A series of r2SCAN calculations in VASP was undertaken to establish the biaxial strain in the (10-10) plane at which the mean nearest-neighbour distance of Sc3Al3Ga5BN12 (P31m) lies within 0.001 Å of 1.858 Å. Runs are possible at -3, -2, -1 and 0 % and at no other settings.

The initial run was made at 0 % and produced 1.875 Å. The value obtained so far is too high. Since stretching a crystal usually moves its atoms apart, the next run was made at -2 %, which gives 1.858 Å. The tolerance is met, and the search is accordingly closed.